The objective was a product of resistivity and mean free path of 37.4 ×10⁻¹⁶ Ω m², within 0.2 ×10⁻¹⁶ Ω m², from one of 9 crystals that contain tin. Candidates were calculated one after another in VASP with PBEsol.

The Fermi velocity of each candidate was already known from earlier calculations and is listed below.

```
candidate     structure  mean Fermi velocity (×10⁵ m/s)
AgAu2Sn           P-6m2                            7.57
LuCdSn     half-Heusler                            6.26
Zr3Sn            I4/mmm                            3.23
BaPtSn            P-6m2                            4.24
CuAuSnBi           P3m1                            8.12
CoCuPdSn           P3m1                            1.64
Pd3Sn            I4/mmm                            7.95
Ag2Sn              R-3m                           11.20
InAuPtSn           P3m1                            8.83
```

The candidates were ordered using a trend found in earlier results for crystals that contain tin: those with a higher Fermi velocity mostly had a smaller product of resistivity and mean free path. Run one was done for Pd3Sn and gave 10.8 ×10⁻¹⁶ Ω m². The value was below the target. CoCuPdSn followed, with a lower Fermi velocity of 1.64 ×10⁵ m/s, and yielded 37.5 ×10⁻¹⁶ Ω m². This crystal satisfied the criterion, and the search was closed.